We search 9 crystals of two elements for a minimum direct gap of 2.9 eV, within 0.1 eV. The calculations use HISS in the unnamed code. One candidate is done at a time.

From earlier calculations, the mean nearest-neighbour distance is known for every candidate. It is listed below.

| candidate | structure | mean nearest-neighbour distance (Å) |
|---|---|---|
| Ta2O5 | Cmmm | 1.92 |
| ZnS | zinc blende | 2.33 |
| ZnS | R3m | 2.33 |
| SnO2 | rutile | 2.04 |
| Al2Ru | Fddd | 2.55 |
| BeSe | NiAs type | 2.44 |
| ZnS | wurtzite | 2.33 |
| CdO | wurtzite | 2.18 |
| MgO | wurtzite | 1.96 |

In crystals of two elements, the minimum direct gap is mostly smaller where the mean nearest-neighbour distance is larger. Earlier results show this, and we use it to choose. First candidate: ZnS (R3m), giving 4.0 eV. The last result is too high. So a crystal with a larger mean nearest-neighbour distance is next: Al2Ru, with 2.55 Å. It gives 1.9 eV. A straight line through the last two results puts the target at a mean nearest-neighbour distance of about 2.45 Å. Of the candidates left, BeSe comes nearest, at 2.44 Å. It gives 3.7 eV. After three runs, no crystal was found. The wanted crystal should have a mean nearest-neighbour distance from 2.44 Å to 2.55 Å. This follows from the results and from the rule that guided the search. None of the remaining candidates falls in that window. The nearest value came from BeSe: 3.7 eV.